Effective hole mass search among crystals that contain cadmium

Which of 13 crystals that contain cadmium has an effective hole mass of 0.16 mₑ within 0.04 mₑ? Candidates calculated in turn with PBE using the unnamed code.

Band gap for each candidate, from earlier calculations:

| candidate | band gap (eV) |
|---|---|
| Mg3CdO4 (Pm) | 1.760 |
| Zn3Cd8HgSe10S2 (P1) | 0.548 |
| CdZnS2 (P-4m2) | 1.368 |
| MgZn2CdTe4 (P-4m2) | 1.086 |
| BaCdAsF (P4/nmm) | 0.983 |
| ZnCdSiS4 (Imma) | 0.571 |
| CdS (P3m1) | 1.055 |
| Li2CdSiS4 (I-4) | 3.119 |
| TiCd2O4 (Pbam) | 1.467 |
| Zn3Cd2Te3Se2 (Cm) | 0.607 |
| Mg2ZnCdSe4 (Pm) | 1.494 |
| Mg2ZnCdSe4 (Cm) | 1.519 |
| Mg2Zn3CdSe3S3 (P31m) | 1.331 |

For crystals that contain cadmium, earlier results give a trend: where the band gap is larger, the effective hole mass is mostly larger. The choice of candidates follows this.

Run 1, Mg2ZnCdSe4 (Cm): effective hole mass 0.43 mₑ. Above target, so smaller band gap next: MgZn2CdTe4, band gap 1.086 eV, gives 0.22 mₑ. Estimate by straight line: band gap ≈ 0.962 eV. Next BaCdAsF (0.983 eV): 0.37 mₑ. Away from the target with BaCdAsF, contrary to what band gap suggested. Continuing the search. To bring the value down, the next candidate is Zn3Cd2Te3Se2, with a smaller band gap of 0.607 eV. It gives 0.16 mₑ. This is the crystal sought. Search closed.